At which share of In replaced by Al does the volume per atom of In4Sb3N (P-43m) reach 24.721 Å³ within 0.300 Å³? Determined by calculations with MACE-MPA-0 in MACE 0.3.16. The available settings are limited to 0, 25, 75 and 100 %.

Run 1 at 100 %: 23.410 Å³.

With the value from the extreme setting too low, the search moves inward to 75 %, which gives 24.760 Å³.

The search is complete after two runs, as this result lies within tolerance.